Finding the right biaxial strain in its plane for a target film height of CdPbO2 (single layer)

We want to find the biaxial strain in its plane at which CdPbO2 (single layer) has a film height of 1.66 Å, to within 0.01 Å. The calculations use PBE+D3 in CP2K. Calculations can be done at -2, -1, 0, +1 and +2 % and at no other settings.

Our first calculation is at 0 %, and it gives 1.77 Å. This lies above the target. To see which way the value moves, we run at +2 % as well and get 1.66 Å. This is within the tolerance, and no further runs are needed.